Which biaxial strain in the (10-10) plane gives Al3Cu2 (P-3m1) an in-plane stress of −4.05 GPa, within 0.40 GPa? We answer this with r2SCAN calculations in VASP. We restrict the search to -1.6, -0.8, +0.8 and +1.6 %, since these are the only settings at which a run is possible.

We begin at −0.8 %, which gives −1.91 GPa.

So far the result is too high. We know that more stretching needs more tensile stress. This points us to −1.6 %, and the run there gives −3.85 GPa. This result meets the target within the tolerance, and the search ends.